## Finding the shear strain between [11-20] and [1-100] that gives RbLuSe2 (R-3m) a chosen mean nearest-neighbour distance

We want the mean nearest-neighbour distance of RbLuSe2 (R-3m) at 2.984 Å, within 0.002 Å. Calculations with revPBE+D3 in SIESTA tell us which shear strain between [11-20] and [1-100] achieves this. We treat the settings as a discrete list: 0, +2.25, +4.5 and +6.75 %. A run at any value outside this list is not possible.

Our first setting is 0 %. It gives 3.002 Å. Our first choice is the setting at one end of the range, and the result is too high. Only one side is left to search. We continue with +4.5 %, which gives 2.969 Å.

The last two runs, joined by a straight line, put the target at about +2.5 %. We take +2.25 % as the nearest setting and find 2.985 Å. That value lies close enough to the target, 2.984 Å, and we stop after three runs.